### Tuning the volume per atom of H4SeCN2 (Pmc2_1) by pressure

Using VASP with HSE06+D3, runs at several values of the pressure are made until the volume per atom of H4SeCN2 (Pmc2_1) is within 0.1 Å³ of 10.1 Å³. Runs are available only at the following settings: 0, 1, 2 and 3 GPa.

Starting at 0 GPa, the calculation gives 12.0 Å³. At this point the value is too high. We know that pressure lowers the volume per atom. Following that, the next choice is 1 GPa, and the result is 11.1 Å³. A linear estimate based on the last two runs suggests 2.1 GPa. Since 2 GPa is the nearest setting available, that is where the next run goes. It gives 10.4 Å³. That moved in the right direction, though not far enough. The next run, at 3 GPa, gives 9.9 Å³. No setting meets the tolerance. The target of 10.1 Å³ lies between the results for 2 GPa and 3 GPa, but neither is close enough. The closest is 3 GPa, with 9.9 Å³. A straight line between the two results reaches 10.1 Å³ at about 2.6 GPa.